For AlP (zinc blende), the pressure is sought at which the volume per atom equals 20.034 Å³, within 0.080 Å³. Calculations with PBEsol, carried out in Quantum ESPRESSO, provide the answer. It should be understood that results can be obtained solely at 0, 2, 4, 6 and 8 GPa.

Starting at 0 GPa, one obtains 20.430 Å³. At this stage the result is too high. It is known that pressure lowers the volume per atom, and the search therefore moves to 4 GPa, where the value is 19.586 Å³.

On a linear estimate from the preceding two runs, the target should be met near 1.9 GPa. The next run is at 2 GPa, the nearest setting available, and gives 19.986 Å³. It agrees with the target of 20.034 Å³ within the tolerance, which concludes the search.